I want the mean nearest-neighbour distance of CdTe (P3_121) to come to 2.8663 Å, within 0.0007 Å, and I search for the shear strain between [11-20] and [0001] that achieves this with r2SCAN calculations in VASP. I can only run the calculations at 0, +1.2, +2.4 and +3.6 %, so the answer must be picked from these settings.

I begin with 0 %, which yields 2.8704 Å.

Too high on the first run, at a setting that cannot be pushed further: so the remaining candidates all lie on one side. The next run uses +1.2 % and gives 2.8664 Å.

This is close enough. The answer is +1.2 %, with 2.8664 Å.